We seek a crystal with a bulk modulus of 61 GPa, within 3 GPa, among 10 crystals with the zinc-blende structure. Each candidate is calculated in turn with PBEsol, using VASP.

The table below lists the mean nearest-neighbour distance for each candidate. These values come from earlier calculations.

\begin{tabular}{lr}
\hline
candidate & mean nearest-neighbour distance (Å) \\
\hline
CdTe & 2.812 \\
PdTe & 2.574 \\
MgSe & 2.571 \\
LaAs & 2.910 \\
CdS & 2.526 \\
MgS & 2.446 \\
CdO & 2.197 \\
CdSe & 2.637 \\
GeC & 1.976 \\
CaTe & 3.038 \\
\hline
\end{tabular}

Earlier work on crystals with the zinc-blende structure links the mean nearest-neighbour distance to the bulk modulus inversely. Where the mean nearest-neighbour distance is larger, the bulk modulus mostly falls. This guides the selection.

1. CdO is calculated first. The result is 105 GPa.
2. Since the result is too high, a candidate with a larger mean nearest-neighbour distance is chosen. CdS has a mean nearest-neighbour distance of 2.526 Å and gives 61 GPa.

This crystal meets the target of 61 GPa within the tolerance. Two runs were needed in total.